Which of 14 crystals of space group Pm has a maximum zone-centre phonon frequency without LO shift of 142.03 cm⁻¹, within 20.00 cm⁻¹? The maximum zone-centre phonon frequency without LO shift is calculated with PET-OMAD-S in UPET, one candidate at a time. The table below lists the mean nearest-neighbour distance of each candidate from earlier calculations.

```
candidate    mean nearest-neighbour distance (Å)
HfSi4CN8                                   1.668
Hf2TiIrSi4                                 2.503
Si8GeC7                                    1.910
Cd6Sn2TeSe7                                2.819
PdPt3Ge4                                   2.484
AlGa4In3Sb8                                2.682
Pd3Pt5Si8                                  2.422
Si5Ge4SnC2                                 2.158
GaSbAs2                                    2.520
Ti3VSi3Ge                                  2.547
Al2Cu3Ag3                                  2.626
HfTi2MoSi8                                 2.502
TaNbW2S8                                   2.387
Zn3PbTeSe2S                                2.477
```

The choice is guided by earlier results for crystals of space group Pm, in which a larger mean nearest-neighbour distance mostly coincides with a lower maximum zone-centre phonon frequency without LO shift.

For the first candidate, Zn3PbTeSe2S, the maximum zone-centre phonon frequency without LO shift comes out as 314.20 cm⁻¹. This lies above the target. With its larger mean nearest-neighbour distance of 2.682 Å, AlGa4In3Sb8 is calculated next and gives 306.71 cm⁻¹. This is too high, so a crystal with a larger mean nearest-neighbour distance is next: Cd6Sn2TeSe7, with a mean nearest-neighbour distance of 2.819 Å. It gives 153.50 cm⁻¹. This crystal meets the target of 142.03 cm⁻¹ within the tolerance, and the search stops.